# BaClF (half-Heusler): finding the pressure that gives a target minimum direct gap

The question addressed by these r2SCAN calculations in Quantum ESPRESSO is at which pressure the minimum direct gap of BaClF (half-Heusler) equals 7.06 eV, within a tolerance of 0.02 eV. All crystals were first relaxed with LDA, and the calculations were then performed on the relaxed structures. Runs can be performed at 0, 2, 4 and 8 GPa, and at no settings in between.

At 0 GPa, the first calculation gives a value of 6.76 eV. The opening run sat at one end of the available settings, and the value it produced was too low. The remaining candidates all lie on one side, so 2 GPa comes next. Its result is 6.93 eV. A straight line through the last two runs reaches the target at about 3.5 GPa. The nearest available setting is 4 GPa, which gives 7.07 eV. This meets the target of 7.06 eV within the tolerance, so the search stops after three runs.

The runs discussed above are summarized below, listed in the sequence in which they were made.

```
pressure (GPa)  minimum direct gap (eV)
0                                  6.76
2                                  6.93
4                                  7.07
```